Si (Ia-3): finding the biaxial strain in the (001) plane that gives a target density

The question addressed by these PBEsol calculations in SIESTA is at which biaxial strain in the (001) plane the density of Si (Ia-3) equals 2.621 g/cm³, within a tolerance of 0.004 g/cm³. Only the settings -2.4, -1.6, -0.8 and 0 % were available for the runs.

The first run, at 0 %, gives 2.566 g/cm³.

At this point the result is too low. It is known that stretching a crystal usually lowers its density. This points the search toward −0.8 %, where the value is 2.596 g/cm³.

A straight line through the last two runs reaches the target at about −1.47 %. The nearest available setting is −1.6 %, which gives 2.622 g/cm³.

This meets the target of 2.621 g/cm³ within the tolerance, so the search stops after three runs.